At which biaxial strain in its plane does the density of states near the Fermi level of AlPd4RuI2 (single layer) reach 0.94 states/eV per atom, within 0.01 states/eV per atom? Runs with PBEsol in SIESTA answer this. Runs are restricted to 0, +1, +2 and +3 %, and the search is confined to these settings.

At +2 %, the first calculation gives 0.91 states/eV per atom.

Since the result is too low and a single run says nothing about direction, 0 % is tried next. The result is 0.85 states/eV per atom.

By a straight line through the last two runs, the target lies at about +3.0 %. Taking the nearest setting, +3 %, the result is 0.94 states/eV per atom.

Since the result is within the tolerance, the search ends.